# Finding the share of B replaced by Al that gives B2AsP (P-4m2) a chosen density

At which share of B replaced by Al does the density of B2AsP (P-4m2) reach 3.7 g/cm³, to within 0.1 g/cm³? Calculations with PET-OMat-S in UPET answer this. Calculations are limited to 0, 25, 75 and 100 %.

First run at 100 %: the result is 3.0 g/cm³. 75 % comes next and gives 3.2 g/cm³. The opening run, made at the end of the range, came out too low, which left only one direction to search. Still short of the target, so the search continues in the same direction to 25 %, giving 3.8 g/cm³. That is within the tolerance, so the search ends here.

Each run is listed below in the order it was done.

```
share replaced (%)  density (g/cm³)
100                             3.0
75                              3.2
25                              3.8
```